At what strain along [001] under uniaxial stress does the maximum zone-centre phonon frequency without LO shift of YNbO4 (C2/c) come to 787.67 cm⁻¹, within 0.50 cm⁻¹? I answered this with PBEsol calculations in the unnamed plane-wave code. The calculations were limited to the settings 0, +0.75, +1.5 and +2.25 %. Any answer therefore refers to one of these values rather than to a point in between.

At 0 %, the first calculation gives 798.56 cm⁻¹. The first run used the setting at one end of the available range, and the value it gave was too high. This meant that only the settings on one side of it were left to try, so the next run used +0.75 %, which gave 795.04 cm⁻¹. A linear estimate based on the last two runs gives about +2.32 %. The nearest available setting is +2.25 %, and there the result is 787.84 cm⁻¹. Since this is within the tolerance, the search stopped at this point, having taken three runs.